Among crystals that contain carbon: a crystal with a specified volume per atom

Calculations with rVV10 in the unnamed code are run on one candidate at a time to find which of 12 crystals that contain carbon has a volume per atom of 11.53 Å³, within 0.90 Å³. The candidates are listed below with their mean atomic mass, which is already known.

```
candidate            mean atomic mass (u)
FeC5O5 (C2/c)                        17.8
CS2 (R-3c)                           25.4
Te2C (Pbcn)                          89.1
H8C9S (P2_1/c)                        8.2
CO2 (R-3c)                           14.7
SiH9C3Cl (P2_1/m)                     7.8
H2C11OF4 (P-1)                       12.6
H2C5S2BrN2 (P2_1/c)                  19.5
Te2C (Cmce)                          89.1
Te2C (Pa-3)                          89.1
Te2C (CdI2 type)                     89.1
H3C4S (P2_1/c)                       10.4
```

The choice is guided by earlier results for crystals that contain carbon: where the mean atomic mass is higher, the volume per atom is mostly larger too. First comes CO2. Its volume per atom is 13.96 Å³. That is too high. The next candidate has a lower mean atomic mass: SiH9C3Cl (7.8 u), which gives 10.65 Å³. This crystal is the one sought, and the search ends.